Objective: one of 13 crystals that contain calcium with a maximum zone-centre phonon frequency without LO shift of 293.5 cm⁻¹, to within 50.0 cm⁻¹. Method: PET-MAD-S 1.6 in UPET 0.3.1, one candidate per run. Prior values of mean atomic mass for every candidate are given in the table below.

| candidate | structure | mean atomic mass (u) |
|---|---|---|
| CaPdBN | P4/nmm | 42.8 |
| CaScSiH | P-6m2 | 28.5 |
| CaP2C | R-3m | 28.5 |
| CaZrAg2Pb2 | P-62m | 126.9 |
| CaSi6N8 | Imm2 | 21.4 |
| Ca2AgPb | Amm2 | 98.8 |
| Ca2AgSb | Heusler | 77.4 |
| CaZn2Si2 | Imm2 | 45.4 |
| CaSnN2 | R-3m | 46.7 |
| Ca2PbF6 | P-3m1 | 44.6 |
| Ca4ZnBi | P4mm | 72.4 |
| Ca4NbAsS8 | C2/m | 41.8 |
| CaZrSi2Sb2 | Imm2 | 71.8 |

Previous results for crystals that contain calcium establish a tendency for the maximum zone-centre phonon frequency without LO shift to be lower where the mean atomic mass is higher. The search makes use of this.

Starting with Ca2PbF6, the maximum zone-centre phonon frequency without LO shift is 385.7 cm⁻¹.

The next candidate, CaSnN2, has a higher mean atomic mass of 46.7 u, chosen because the last result was too high. Its result is 822.2 cm⁻¹.

Contrary to the rule, the result for CaSnN2 is further from the target. Mean atomic mass therefore does not fully control the result. Since the result is too high, the next candidate has a higher mean atomic mass. Ca4ZnBi, with 72.4 u, gives 221.2 cm⁻¹.

The last two points, taken as linear, give a mean atomic mass of about 69.3 u for the target. The nearest remaining candidate, CaZrSi2Sb2 with 71.8 u, gives 313.7 cm⁻¹.

This crystal meets the criterion. The search ends after four runs.